Biaxial strain in the (001) plane as a control on the minimum optical phonon frequency of HfO2 (rutile)

The study seeks the biaxial strain in the (001) plane at which HfO2 (rutile) has a minimum optical phonon frequency of 94.65 cm⁻¹, within 0.10 cm⁻¹. We run PET-OMat-S in UPET 0.3.1 to find it. Runs are available at -3, -1.5, 0, +1.5 and +3 % and at no other setting.

The search begins at -3 %, which gives 67.65 cm⁻¹. The opening run at the edge of the range returns a value below the target. That leaves settings on one side only, and 0 % comes next, with a result of 94.35 cm⁻¹. The last step goes the right way but not far enough, so we continue to +3 %. It gives 97.53 cm⁻¹. With the target between the values at 0 % and +3 %, we try +1.5 %, between the two, and get 94.61 cm⁻¹. With this the search reaches 94.65 cm⁻¹ within the tolerance and stops.